**Setting the lattice parameter c of Si2CO6 (C222) by pressure**

For Si2CO6 (C222), the pressure is sought that brings the lattice parameter c to 5.21 Å, within 0.01 Å, using PBEsol calculations in VASP. No setting other than 0, 2.5, 5 and 7.5 GPa can be run.

The first run, at 0 GPa, gives 5.26 Å. The current value is too high, and pressure usually shortens the lattice parameters. This points to 2.5 GPa as the next setting. It gives 5.24 Å.

Still short of the target after a step in the right direction. Going on to 5 GPa gives 5.23 Å. The last step went the right way but not far enough. The next run, further on at 7.5 GPa, gives 5.21 Å. The result lies close enough to 5.21 Å, within the tolerance, and the search is complete.